## Finding the biaxial strain in the (0001) plane that gives MgGeN2 (R3m) a chosen density

At which biaxial strain in the (0001) plane does the density of MgGeN2 (R3m) reach 4.309 g/cm³, to within 0.010 g/cm³? Calculations with MACE-MPA-0+D3(BJ) in MACE 0.3.16 answer this. The available settings are -1.6, -0.8, 0, +0.8 and +1.6 %, and no others.

The search begins at +0.8 %, which gives 4.202 g/cm³. 0 % is tried next because the value so far is too low and stretching a crystal usually lowers its density. The result is 4.258 g/cm³. A straight line through the two latest points meets the target at roughly -0.73 %. Next is -0.8 %, the nearest available, giving 4.314 g/cm³. The result is within the tolerance. The search is complete after three runs.